# SiO2 (P3_221): the biaxial strain in the (0001) plane required for a given volume per atom

It was to be found at which biaxial strain in the (0001) plane the volume per atom of SiO2 (P3_221) comes to 13.02 Å³, within 0.04 Å³. For this, calculations were run with Vashishta in LAMMPS 22 Jul 2025. The settings at which runs are possible are limited to -2.4, -1.2, 0, +1.2 and +2.4 %.

First, a run at 0 % was made, giving 12.58 Å³. So far the value is too low. The next setting, +2.4 %, was picked on the side indicated by the fact that stretching a crystal usually gives it more volume, and it gave 13.01 Å³. The target of 13.02 Å³ is met within the tolerance, so no further runs were needed.